# The elastic constant C33 of crystals that contain nickel: a targeted search

This protocol describes a search through 12 crystals that contain nickel for an elastic constant C33 of 345.0 GPa, within 8.0 GPa. The candidates are calculated one by one with UPET 0.3.1 at the PET-OMat-S level.

The table below lists the volume per atom of each candidate, known from earlier calculations.

```
candidate    structure  volume per atom (Å³)
FeCo3Ni3Ge        P4mm                  11.2
MnFe3Ni2Pd2       P4mm                  12.8
Nb4Co4NiRu      P4/mmm                  14.2
MnFe2Ni12Pd       R-3m                  11.3
Al3Ni2Cu3         P4mm                  12.6
Ba2VNiO6        P4/mmm                  13.1
Al4Ni5Cu        P4/mmm                  11.8
Mn2Fe2Ni5Pt       P4mm                  12.1
Ni3Sn2PCl          R3m                  16.8
NiSe         NiAs type                  15.4
Fe3Ni2Pt          P3m1                  12.3
Ni6SiS2           I4mm                  12.2
```

The choice is guided by earlier results for crystals that contain nickel. In those, crystals with a larger volume per atom mostly show a lower elastic constant C33.

We begin with Ni3Sn2PCl. Result: 120.7 GPa. The value falls short of the target. A candidate with a smaller volume per atom is MnFe2Ni12Pd (11.3 Å³), and its result is 340.1 GPa. That meets the target of 345.0 GPa, so the search stops with this crystal.